Among 11 crystals of space group P-31m that contain oxygen, we calculate the elastic constant C12 of one candidate at a time with MACE-MPA-0 in MACE 0.3.16, looking for one within 1 GPa of 102 GPa. Earlier calculations already give the formation energy of each candidate, as listed below.

| candidate | formation energy (eV/atom) |
|---|---|
| PbAs2O6 | -1.4452 |
| ScAl5Ag6O12 | -2.1287 |
| SrCaSb4O12 | -2.0978 |
| LiGaPb2O6 | -1.2579 |
| CaPbSb4O12 | -1.8515 |
| HgAs2O6 | -1.1841 |
| CaRu2O6 | -1.5675 |
| SnSb2O6 | -1.5650 |
| LiInPb2O6 | -1.2574 |
| LiAlPb2O6 | -1.5047 |
| BaNb2O6 | -2.9303 |

Past results for crystals of space group P-31m that contain oxygen point the way, since a higher formation energy in these crystals has mostly come with a higher elastic constant C12.

The search begins with CaPbSb4O12, giving 96 GPa. That falls short of the target, which points to a higher formation energy. The choice is CaRu2O6, with a formation energy of -1.5675 eV/atom, and it comes out at 83 GPa. CaRu2O6 breaks the rule of thumb. Its result lies further from the target, which shows that the formation energy alone does not decide the outcome. Since the value falls short, we look for a higher formation energy and choose HgAs2O6, with -1.1841 eV/atom. Its result is 140 GPa. A straight line through the last two results puts the target at a formation energy of about -1.4397 eV/atom. Of the crystals left, PbAs2O6 comes closest, at -1.4452 eV/atom, and it gives 94 GPa. Since the value falls short, we look for a higher formation energy and choose LiInPb2O6, with -1.2574 eV/atom. Its result is 103 GPa. That settles it: this crystal is the one we were after.